Which of the crystals of space group I4/mmm has the wanted maximum zone-centre phonon frequency without LO shift?

Using PBE calculations in VASP 6.6.1, one crystal at a time, we look among 17 crystals of space group I4/mmm for a maximum zone-centre phonon frequency without LO shift of 571 cm⁻¹, within 20 cm⁻¹. From earlier calculations we have the bulk modulus for each candidate. These values are shown below.

```
candidate	bulk modulus (GPa)
TiNb2N3	298.5
Pt2Si	205.2
HfTi2CN2	256.7
Sr4As2O	46.7
TiAl2Co2	140.9
TaAs2	143.3
MnSi2	188.3
Hf2TaC3	268.3
Pb3SeS2	50.4
SrCa2F6	73.5
Sc2InN3	186.0
CsRb3H2Br2	11.2
Ta2NbC3	316.2
Cd3Br4F2	26.5
NbMo2	230.3
Y2Sc3N5	174.8
Ba2TiO4	101.2
```

Earlier results for crystals of space group I4/mmm show that those with a higher bulk modulus mostly have a higher maximum zone-centre phonon frequency without LO shift, and we use this to guide the choice among the candidates.

We start with Ta2NbC3, for which the calculation gives 613 cm⁻¹. Since the result is too high, we choose TiNb2N3, whose bulk modulus of 298.5 GPa is lower. The calculation gives 562 cm⁻¹. With this result the search ends, since the crystal matches the target of 571 cm⁻¹.